Goal for AgGaS2 (I-42d): find the biaxial strain in the (110) plane at which its in-plane stress reaches 2.986 GPa, within 0.300 GPa. We calculate this with PET-OMat-S in UPET. The available settings are limited to -3, -1.5, +1.5 and +3 %, and the answer must be sought among these.

Run 1 at +1.5 % gives 1.503 GPa. +3 % is the next setting to try, since the current value is too low and more stretching needs more tensile stress. It comes out at 2.897 GPa. That matches 2.986 GPa within the tolerance. Search finished.